# Finding the biaxial strain in the (001) plane that sets the density of TiNbAl2Co4 (P-4m2)

We wish to know the biaxial strain in the (001) plane at which the density of TiNbAl2Co4 (P-4m2) comes to 6.98 g/cm³, give or take 0.01 g/cm³. Calculations with PET-OMat-S, carried out in UPET, will settle the question. The settings at which a run can be made are -1, -0.5, 0, +0.5 and +1 %, and none besides.

The first run, at 0 %, gives 6.91 g/cm³. As the current value is too low and stretching a crystal usually lowers its density, the search moves to -0.5 %. This gives 6.95 g/cm³. From a linear estimate, about -0.88 % should hit the target. The closest available setting is -1 %, and its result is 6.98 g/cm³. We are within the tolerance, so the search is complete.